A target elastic constant C11 among crystals of four elements

Among 14 crystals of four elements, one with an elastic constant C11 of 269.5 GPa, within 10.0 GPa, is wanted. Calculations with PET-OMat-S in UPET 0.3.1 treat one candidate at a time.

Earlier calculations give the mean nearest-neighbour distance of every candidate. These values are collected in the following table.

| candidate | mean nearest-neighbour distance (Å) |
|---|---|
| AlGa2AsN2 (P3m1) | 2.024 |
| GaAg3Au3Sb (R3m) | 2.817 |
| La2FeCoO6 (Fm-3m) | 2.075 |
| VInAsN (R3m) | 2.255 |
| Ba2TaAlSe6 (P4/mmm) | 2.737 |
| MgCu2SnTe4 (I-4) | 2.655 |
| AlRhRuMo (P4mm) | 2.606 |
| Al3SbPN (P3m1) | 2.194 |
| Mn2FeSiC (P4/mmm) | 2.014 |
| CuGeTeS (R3m) | 2.621 |
| CdNi2Cu2Ge (P-6m2) | 2.478 |
| Ba2AlPSe6 (P4/mmm) | 2.729 |
| Ga4In2As3P3 (P3m1) | 2.479 |
| Hf2SiSnO8 (I-4m2) | 1.851 |

Among crystals of four elements, a larger mean nearest-neighbour distance has in earlier results mostly gone together with a lower elastic constant C11. The search draws on this tendency. We begin with CuGeTeS, which gives 86.4 GPa. The value lies below the target. A smaller mean nearest-neighbour distance is called for, and La2FeCoO6, at 2.075 Å, gives 322.5 GPa. Through the two latest results we draw a straight line, which meets the target near a mean nearest-neighbour distance of 2.198 Å. We take Al3SbPN, with 2.194 Å, and obtain 88.1 GPa. The rule that guided the search, together with the results obtained, points to a mean nearest-neighbour distance between 2.075 Å and 2.194 Å. No candidate that remains untried has a mean nearest-neighbour distance in this range. The search therefore ends here without a result. Of the crystals computed, La2FeCoO6 came closest, with 322.5 GPa.